# Selecting from crystals of space group P3m1 that contain sulfur by Young's modulus

One candidate at a time, the Young's modulus is calculated with PBEsol+D3 in SIESTA until one of 8 crystals of space group P3m1 that contain sulfur gives 62.98 GPa within 1.00 GPa. Known mean nearest-neighbour distance per candidate, taken from previous calculations:

```
candidate   mean nearest-neighbour distance (Å)
Ga4TeSe2S                                  2.46
MgCd3Se2S2                                 2.51
Zn4TeS3                                    2.33
Mg4TeS3                                    2.48
Al4Se3S                                    2.42
Cd4TeS3                                    2.52
CdHgSeS                                    2.53
CdZnS2                                     2.38
```

For crystals of space group P3m1 that contain sulfur, mean nearest-neighbour distance and Young's modulus have mostly moved in opposite directions in earlier results: a larger mean nearest-neighbour distance, a lower Young's modulus. Candidates are picked accordingly.

1. The first candidate, MgCd3Se2S2, gives 36.16 GPa.
2. Being below the target, this result points to a crystal with a smaller mean nearest-neighbour distance. CdZnS2, whose mean nearest-neighbour distance is 2.38 Å, gives 63.62 GPa.

This crystal is the one sought. Search complete.